# Crystals with the wurtzite structure screened for a target band gap

Calculations with WC in FLEUR are used to identify which of 10 crystals with the wurtzite structure has a band gap of 0.59 eV, to within 0.10 eV. They are done one candidate at a time. The crystal structures had been relaxed with PBEsol before these calculations.

The following table gives the known mean atomic mass of every candidate.

| candidate | mean atomic mass (u) |
|---|---|
| BeSe | 44.0 |
| MgSe | 51.6 |
| InSb | 118.3 |
| HfN | 96.2 |
| AgBr | 93.9 |
| InAs | 94.9 |
| PtGe | 133.9 |
| InP | 72.9 |
| MoN | 55.0 |
| SnC | 65.4 |

For crystals with the wurtzite structure, earlier results indicate that a higher mean atomic mass mostly goes with a smaller band gap, and the choice of candidates is guided by this. The calculation for BeSe, the first candidate, yields 3.10 eV. The value is above the target, which points to a higher mean atomic mass. Accordingly, InSb (mean atomic mass 118.3 u) is calculated and gives 0.00 eV. A linear estimate from the last two results suggests a mean atomic mass of about 104.2 u. The closest remaining candidate is HfN, at 96.2 u, which yields 0.00 eV. This is too low, so a crystal with a lower mean atomic mass is chosen next: InP, with a mean atomic mass of 72.9 u. It gives 0.61 eV. With this value the target of 0.59 eV is met within the tolerance, and this crystal is taken as the one sought.